Target c-axis Drude plasma energy of YGa2 (P6/mmm): scan over pressure

We searched for the pressure that brought the c-axis Drude plasma energy of YGa2 (P6/mmm) to 4.32 eV, within 0.02 eV, using r2SCAN calculations in the unnamed code. Calculations were possible only at 0, 1, 2 and 4 GPa, so the search was restricted to these settings.

At 2 GPa, the first calculation gave 4.29 eV.

This came out too low, but one run alone did not show the direction, so a second run followed at 1 GPa, giving 4.25 eV.

That moved away from the target, and we turned to the other side with a run at 4 GPa, which gave 4.37 eV.

The results for 2 GPa and 4 GPa lay on opposite sides of 4.32 eV, and these two settings are next to each other in the list, so no further setting was left to try. Neither result was within the tolerance. The closest was 2 GPa, giving 4.29 eV, and a straight-line estimate between them came to about 2.8 GPa.

The table below lists all runs described above, in the order in which they were made.

| pressure (GPa) | c-axis Drude plasma energy (eV) |
|---|---|
| 2 | 4.29 |
| 1 | 4.25 |
| 4 | 4.37 |